For BaSnO3 (R-3), the question is which pressure gives a mean nearest-neighbour distance of 2.153 Å, within 0.003 Å. Calculations with PBEsol, run in VASP, are used to answer it. The runs were limited to 0, 5, 10, 15 and 20 GPa, and any answer has to be chosen from among these settings.

The search starts at 0 GPa, and the value there is 2.178 Å. The value so far is too high. Since pressure usually brings the atoms closer together, the next setting to try is 10 GPa, which gives 2.138 Å.

A linear estimate from the last two results puts the target near 6.2 GPa. We run the closest available setting, 5 GPa, and obtain 2.155 Å. This is within the tolerance, so the search ends here.